## Searching among crystals of space group P3m1 for a chosen formation energy

There are 12 crystals of space group P3m1 to choose from, and the target is a formation energy of -0.4959 eV/atom, within 0.1000 eV/atom. Each candidate gets its own MACE-MPA-0+D3(BJ) calculation in MACE 0.3.16.

The mean atomic mass of every candidate is already known and is listed below.

```
candidate,mean atomic mass (u)
LuYO3,62.4
Ga8Te3Se3S2,77.6
TiSnSeS3,57.0
In4SbAs2P,95.2
Al2SbAs,62.7
ScGaIn2As4,80.5
MgZnCdTe3,97.5
MgZnCdO3,41.7
ZnSiN2,30.4
BiSb5Te6,131.9
ScGaO3,32.5
MgZnCdS3,49.7
```

Previous results offer a hint for crystals of space group P3m1: where the mean atomic mass is higher, the formation energy is mostly higher too.

A calculation for MgZnCdS3 opens the search and yields -0.9960 eV/atom. To bring the value up, a crystal with a higher mean atomic mass is chosen: LuYO3, at 62.4 u. It gives -3.8062 eV/atom. Against expectation, LuYO3 lands further from the target. Clearly mean atomic mass alone does not decide the outcome, and the search continues. Since the value is below the target, BiSb5Te6 follows, its mean atomic mass of 131.9 u being higher. It returns -0.1348 eV/atom. Too high, then. Next is MgZnCdTe3, whose mean atomic mass of 97.5 u is lower, and it yields -0.4987 eV/atom. That matches the target of -0.4959 eV/atom, so this crystal is the one sought.